Candidate by candidate, PBEsol calculations in VASP test 9 films that contain gallium for a surface energy within 0.04 J/m² of 0.43 J/m². Earlier calculations already give the mean nearest-neighbour distance of each candidate, listed below.

```
candidate         crystal structure    film  mean nearest-neighbour distance (Å)
GaIn4Sb5(100)                  Imm2   9.1 Å                                2.748
Ga4C3(11-20)                   R-3m   8.4 Å                                1.980
ScGaN2(11-20)                  R-3m   9.3 Å                                2.031
GaTlAsP(11-20)                  R3m   6.2 Å                                2.421
GaNi2As(010)                 Pmc2_1  17.0 Å                                2.316
GaAlP2(100)                  Pmn2_1   7.7 Å                                2.321
Al2GaB3N6(10-10)               P31m   4.3 Å                                1.578
Al2GaInP4(11-20)               P3m1   7.8 Å                                2.350
Ga3As2P(100)                   Imm2   3.9 Å                                2.336
```

In earlier results for films that contain gallium, candidates whose mean nearest-neighbour distance is larger mostly have a surface energy that is lower. This guides which one the search tries. We begin with GaAlP2(100), which gives 0.83 J/m². That is too high, so we pick a crystal with a larger mean nearest-neighbour distance: GaTlAsP(11-20), with 2.421 Å. It gives 0.58 J/m². Since the value lies above the target, we choose GaIn4Sb5(100) for its larger mean nearest-neighbour distance, 2.748 Å. Its result is 0.45 J/m². This is the crystal the search is after, found after three runs.